The question is which of 13 crystals of space group C2 has a density within 0.100 g/cm³ of 2.879 g/cm³. Calculations with CHGNet 0.3.0 in the chgnet package are made for one candidate after another.

For all candidates, the mean atomic mass is known in advance. It is listed in the following table.

| candidate | mean atomic mass (u) |
|---|---|
| MgGa2Se2S2 | 55 |
| Si2SnCO8 | 26 |
| SiSnSe2S2 | 61 |
| SiGeO4 | 27 |
| ScTaGe2Pb2 | 131 |
| GeO2 | 35 |
| SnO2 | 50 |
| LaScHf2O7 | 59 |
| V2In2S3O3 | 48 |
| HfTiO4 | 48 |
| V5O12 | 26 |
| ZrTi2O6 | 31 |
| TiGe2O6 | 32 |

Among crystals of space group C2, a higher mean atomic mass mostly goes with a higher density, as earlier results show. The search uses this to choose the next candidate. The first candidate is SiSnSe2S2. Its density comes out as 3.673 g/cm³. Since the result is too high, SnO2 is chosen next for its lower mean atomic mass of 50 u. It yields 3.068 g/cm³. The result is above the target. The next candidate, V2In2S3O3, has a lower mean atomic mass of 48 u and gives 4.451 g/cm³. The result for V2In2S3O3 runs against the expected trend. Thus the mean atomic mass is not the only factor. Since the result lies above the target, a crystal with a lower mean atomic mass is taken next: SiGeO4, at 27 u, which gives 2.697 g/cm³. A straight line through the last two points indicates a mean atomic mass of about 29 u, and ZrTi2O6, whose mean atomic mass of 31 u is the nearest among the rest, returns 2.396 g/cm³. The result for ZrTi2O6 moved away from the target, against the rule of thumb. The mean atomic mass is therefore not all that counts. Being below the target, this calls for a candidate with a higher mean atomic mass. GeO2, at 35 u, gives 2.918 g/cm³. With this result, the target of 2.879 g/cm³ is met within the tolerance. The crystal sought has thus been found.